The question was at which biaxial strain in the (001) plane the mean nearest-neighbour distance of NbAlCoRu (P4mm) comes to 2.5727 Å, within 0.0010 Å. I answered it by calculations with PBEsol in VASP. Please keep in mind that the runs are restricted to -2.4, -1.6, -0.8 and 0 %.

The starting point was 0 %, where the result was 2.5831 Å. It is known that stretching a crystal usually moves its atoms apart. As the value was too high, the next run used -1.6 %, and the result was 2.5629 Å. Drawing a straight line through the last two results, one arrives at about -0.82 %. The closest setting available is -0.8 %, and it gave 2.5726 Å. With this result the target is met within the tolerance, after three runs.

I have collected all of these runs in the following table, in chronological order.

```
strain (%)  mean nearest-neighbour distance (Å)
0                                        2.5831
-1.6                                     2.5629
-0.8                                     2.5726
```